## The elastic constant C12 of crystals that contain zinc: a search for a target value

Out of 9 crystals that contain zinc, we look for a crystal whose elastic constant C12 comes to 147.8 GPa, allowing 2.0 GPa. Its elastic constant C12 is computed candidate by candidate with PET-MAD-S 1.6 in UPET. From earlier calculations, we know the volume per atom of each candidate. The values are collected in the table below.

```
candidate,structure,volume per atom (Å³)
Zn4CdSeS4,R3m,21.297
ZnSiSbP,R3m,23.317
HfZnO3,R3c,11.552
ZnS,wurtzite,19.609
Cs4ZnCl6,Im-3m,41.878
HfZn3Ga3,R-3m,17.819
Zn2AlCuS4,I-42m,18.998
K2ZnCdSb2,P-6m2,32.783
K2ZnCl2F2,I4/mmm,23.194
```

Earlier results for crystals that contain zinc show that those with a larger volume per atom mostly have a lower elastic constant C12. This trend guides the choice of which candidate to try next.

The first candidate is ZnSiSbP, and its elastic constant C12 comes out as 65.9 GPa. The result falls short of the target. We therefore choose HfZnO3, with its smaller volume per atom of 11.552 Å³, and the calculation gives 147.5 GPa. With that, the search is over, since this crystal matches the target within the tolerance after two runs.